At which biaxial strain in the (100) plane does the minimum optical phonon frequency of HfTiNi2Sn2 (Pmn2_1) come to 71 cm⁻¹, within 1 cm⁻¹? We determine this with PBE in the unnamed code. The available settings are 0, +1.5, +3 and +4.5 %, and no others.

Our first run uses 0 % and returns 81 cm⁻¹.

A first result above the target at the outermost setting leaves only one direction open. The search therefore turns to +1.5 % and finds 78 cm⁻¹.

The last two runs, joined by a straight line, point to about +5.0 %. At +4.5 %, the nearest available setting, the result is 71 cm⁻¹.

With this value inside the tolerance, no further run is needed.

The following table gathers all runs from this section in the order of their execution.

| strain (%) | min. optical phonon at Γ (cm⁻¹) |
|---|---|
| 0 | 81 |
| 1.5 | 78 |
| 4.5 | 71 |